**Search among crystals of the WC type for a wanted lattice parameter c**

Among 8 crystals of the WC type, we looked for a crystal with a lattice parameter c of 2.83 Å, within 0.01 Å. Each candidate was calculated separately with vdW-DF-cx in VASP. The known mean atomic mass of each candidate is given below.

```
candidate  mean atomic mass (u)
NbN                          53
MoP                          63
WN                           99
VN                           32
RuMo                         99
TaN                          97
MoN                          55
HfN                          96
```

Among crystals of the WC type, earlier results indicated that the lattice parameter c was mostly larger where the mean atomic mass was higher. The search was guided by this.

First, TaN was calculated, giving a lattice parameter c of 2.88 Å. The result was above the target, and we moved to a lower mean atomic mass with HfN (96 u), which gave 2.89 Å. Against expectation from the rule of thumb, the value for HfN moved away from the target, so other factors besides mean atomic mass played a part. The search was continued. Since the value was too high, the next candidate had a lower mean atomic mass. This was MoP, with a mean atomic mass of 63 u, and it gave 3.19 Å. MoP did not follow the rule of thumb, and its result ended further from the target. The mean atomic mass therefore did not fully decide the outcome, and we carried on. With the result too high, we chose MoN, whose mean atomic mass of 55 u was lower. Its calculation gave 2.83 Å. This was the crystal we had been looking for, and the search ended there.